The aim is the strain along [001] under uniaxial stress at which BaSrTi2O6 (Amm2) has a volume per atom of 12.827 Å³ (tolerance 0.010 Å³). Runs were done with PBE in VASP. Only -1.5, -0.75, 0, +0.75 and +1.5 % can be run, and nothing in between.

At 0 % the result is 12.934 Å³. The last value is too high, and stretching a crystal usually gives it more volume. The next setting is therefore −0.75 %, with a result of 12.881 Å³.

From a linear estimate the target lies at about −1.51 %, so next is −1.5 %, the closest available. It gives 12.827 Å³. This meets the target within the tolerance. Total: three runs.